We search 16 crystals of space group Pnma for one whose minimum direct gap equals 1.882 eV within 0.200 eV. Each candidate in turn gets a calculation with PBE0@PBE in GPAW. We use crystal structures that r2SCAN relaxed beforehand. The table below lists the mean atomic mass of each candidate, which is already known:

| candidate | mean atomic mass (u) |
|---|---|
| BaCl2 | 69.41 |
| ZnAgF3 | 46.05 |
| BiSI | 122.65 |
| InPO4 | 34.96 |
| BaBr2 | 99.05 |
| CsBaI3 | 130.19 |
| LiZnF3 | 25.86 |
| TlAgSe | 130.41 |
| CaF2 | 26.02 |
| NaZnF3 | 29.07 |
| PbCl2 | 92.70 |
| SrZrO3 | 45.37 |
| GaPO4 | 27.45 |
| TaTlS3 | 96.30 |
| BaH2 | 46.45 |
| BaO2 | 56.44 |

The choice follows a trend from earlier results for crystals of space group Pnma: those with a higher mean atomic mass mostly have a smaller minimum direct gap. The search starts with CsBaI3, whose minimum direct gap comes out as 5.505 eV. The result lies above the target. We therefore turn to TlAgSe, whose mean atomic mass of 130.41 u is higher, and obtain 1.863 eV. So the search ends here, with the crystal it looks for.